Our question: among 14 crystals of space group Pm, which one has an effective hole mass of 0.58 mₑ, to within 0.08 mₑ? Each candidate is calculated separately with PBE in Quantum ESPRESSO.

Earlier calculations give the minimum direct gap for every candidate, as shown in the following table.

| candidate | minimum direct gap (eV) |
|---|---|
| Ta2NbVO10 | 1.7 |
| Cu5AgI6 | 1.0 |
| BeCd2HgSe4 | 0.4 |
| MgZnCd2O4 | 0.5 |
| HfMoO5 | 1.0 |
| Ga3AlN4 | 2.2 |
| Al3Ga3In2N8 | 1.1 |
| HfSi2GeO8 | 2.0 |
| Ga3InP4 | 0.9 |
| Si5GeN8 | 4.1 |
| MgZn2CdTe4 | 1.2 |
| Si2Ge3SnN8 | 2.1 |
| Mg2ZnCdO4 | 1.3 |
| Ga2In4AsP5 | 0.3 |

Among crystals of space group Pm, earlier results show that the effective hole mass is mostly larger when the minimum direct gap is larger. This guides our choice of candidate.

We start with Mg2ZnCdO4. The calculation gives 0.87 mₑ. Too high. The next candidate should have a smaller minimum direct gap, so we take Ga3InP4, at 0.9 eV, and get 0.22 mₑ. From a linear estimate through the last two points, the target lay near a minimum direct gap of 1.1 eV. The nearest candidate left was Al3Ga3In2N8, with 1.1 eV. Its result was 0.59 mₑ. This is within the tolerance of the target, so this crystal is the one we were looking for.